Target: density of 6.99 g/cm³ for InSb (zinc blende), within 0.07 g/cm³. Setting to vary: share of Sb replaced by Bi. Calculations with HSE06 in the unnamed plane-wave code. Settings are limited to 0, 25, 50, 75 and 100 %. Other values cannot be run.

Started at 50 %. Result: 6.34 g/cm³. Too low. One run does not show which way to go. Second run at 75 %: 6.68 g/cm³. By a straight line through the last two points, the target lies at about 98 %. The run at 100 %, the closest setting available, gives 7.00 g/cm³. The result is within the tolerance. The search is finished after three runs.

Run list, oldest first:

| share replaced (%) | density (g/cm³) |
|---|---|
| 50 | 6.34 |
| 75 | 6.68 |
| 100 | 7.00 |